Calculations with PBEsol in VASP are used to find the pressure that gives MgZnO2 (C2/m) a minimum direct gap of 2.63 eV, with a tolerance of 0.01 eV. Runs are available at 0, 2.5, 5, 7.5 and 10 GPa and at no intermediate or further settings.

A first run at 0 GPa results in 2.33 eV. With the first run at the edge of the range giving too low a value, the search could only move in one direction. 2.5 GPa was therefore used next and gave 2.41 eV. Drawing a straight line through the last two points puts the target near 9.4 GPa. The run at 10 GPa, the nearest available setting, gives 2.63 eV. This is sufficiently close to the target of 2.63 eV, so the search ends after three runs.